Target: a volume per atom of 23.527 Å³ for TiSnSe4 (P3m1), within 0.020 Å³. The setting varied is strain along [0001] under uniaxial stress, and the volume per atom is calculated with PBE+D3(BJ) using VASP. Runs are available only at 0, +0.75, +1.5 and +2.25 %.

First, at +1.5 %: 23.796 Å³. At this stage the value is too high. Given that stretching a crystal usually gives it more volume, 0 % is the setting to try. It returns 23.523 Å³.

The result meets the target (23.527 Å³) within tolerance. Search complete. For reference, interpolation gives about +0.022 % as the setting for exactly 23.527 Å³.